At which strain along [110] under uniaxial stress does the minimum direct gap of LaTa2AgO7 (I-4m2) reach 1.195 eV, within 0.004 eV? This is determined by calculations with PBEsol in VASP. No settings other than -3, -2, -1 and 0 % were considered in the calculations.

The search is started at −3 %, where 1.236 eV is obtained.

The extreme setting used first gave too high a value. Consequently, only the settings on one side were left to be tried, and the run with −1 % followed, yielding 1.198 eV.

The deviation from the target is within the tolerance. The search was therefore closed.